Picking one of the crystals of three elements by its minimum direct gap

The task is to find, among 10 crystals of three elements, a crystal with a minimum direct gap of 0.777 eV give or take 0.030 eV. We work through the candidates one by one, using HSE03 in VASP 6.6.1. Before these calculations, all structures were relaxed with PBE+D3(BJ). The table below lists the mean atomic mass of each candidate, which is already known.

```
candidate,structure,mean atomic mass (u)
TaAlCl8,P2,49.15
Sn4Se5S3,Pm,80.49
ZrHfSe4,P2_1/m,97.60
WMoSe4,P-6m2,99.28
ZnSn2O3,P2_1/m,58.47
SnPbI6,R3,135.91
Mo4Se5S3,P3m1,72.90
HgSnS3,R-3,83.10
MoSeS,P-6m2,68.99
MoSeS,R3m,68.99
```

Earlier results for crystals of three elements show that those with a higher mean atomic mass mostly have a smaller minimum direct gap. We use this to guide the choice among the candidates.

Our first calculation is for Sn4Se5S3, with a result of 1.306 eV. We are too high, which points to a crystal with a higher mean atomic mass. With 97.60 u, ZrHfSe4 fits, and it gives 0.795 eV. This is the crystal that meets the target, found after two runs.